Task: determine the biaxial strain in the (001) plane for which the density of AlCl3 (C2/m) equals 2.53 g/cm³ to within 0.01 g/cm³, using revPBE+D3(BJ) calculations in CP2K. Calculations can only be run at the following settings: -2, -1, 0, +1 and +2 %.

Run 1 at -1 %: 2.63 g/cm³.
At present the value is too high. It is known that stretching a crystal usually lowers its density, so the search moves to 0 %. This gives 2.58 g/cm³.
A straight line through the two latest results meets the target near +1.0 %, so the next run is at +1 %: 2.53 g/cm³.
The result agrees with the target of 2.53 g/cm³ within the tolerance, so no further runs are needed.

For reference, all of the runs are set out below in the order in which they were made.

```
strain (%)  density (g/cm³)
-1                     2.63
0                      2.58
1                      2.53
```